### The in-plane stress of TiNbAlC (P-6m2) as a function of biaxial strain in the (0001) plane: locating a target value

We want to find the biaxial strain in the (0001) plane at which TiNbAlC (P-6m2) has an in-plane stress of 3.0 GPa, to within 0.3 GPa. The calculations are done with PET-MAD-S 1.6 in UPET 0.3.1. In this protocol, the allowed settings are fixed to -1, -0.5, +0.5 and +1 %. Intermediate settings cannot be run.

The first run, at -0.5 %, gives -1.6 GPa. Known from physics: more stretching needs more tensile stress. With the current value too low, the search moves to +1 % and obtains 2.9 GPa. The target is reached within the tolerance after two runs, and the search is complete.